### Progress on matching a set Young's modulus among crystals that contain aluminium

We have been working through 11 crystals that contain aluminium to find one with a Young's modulus of 219 GPa, within 10 GPa, by calculating the Young's modulus of each candidate in turn with PET-OMat-S in UPET 0.3.1.

For each of the candidates, the volume per atom is available from previous calculations, as shown below.

| candidate | structure | volume per atom (Å³) |
|---|---|---|
| Al6CoCuMo | I4mm | 16.60 |
| Sc5Al2InN8 | I-4m2 | 13.74 |
| AlMo2B2 | Cmmm | 11.10 |
| Al2Ga2Sb3As | Amm2 | 28.42 |
| AlInP2 | P-4m2 | 23.43 |
| ScAlGaN3 | I4mm | 10.05 |
| AlInAg2Se4 | P2_1 | 27.52 |
| LaZn2AlAs | P4/nmm | 20.74 |
| AlGa3In2N6 | Cm | 12.85 |
| Sc5AlN6 | C2/m | 11.06 |
| Al4SbAsP2 | Cm | 23.59 |

Earlier results for crystals that contain aluminium show that those with a larger volume per atom mostly have a lower Young's modulus, and this was used to guide the choice of candidates. The search opened with AlMo2B2, which gave 373 GPa. The result was too high. We therefore chose a candidate with a larger volume per atom, LaZn2AlAs with 20.74 Å³, and obtained 61 GPa. A linear estimate from the latest two points places the target at a volume per atom of about 15.86 Å³, and Al6CoCuMo, whose volume per atom of 16.60 Å³ is closest among those left, gave 89 GPa. The result was too low. We therefore chose a candidate with a smaller volume per atom, AlGa3In2N6 with 12.85 Å³, and obtained 219 GPa. With this result the sought crystal had been found, and no further candidates were examined.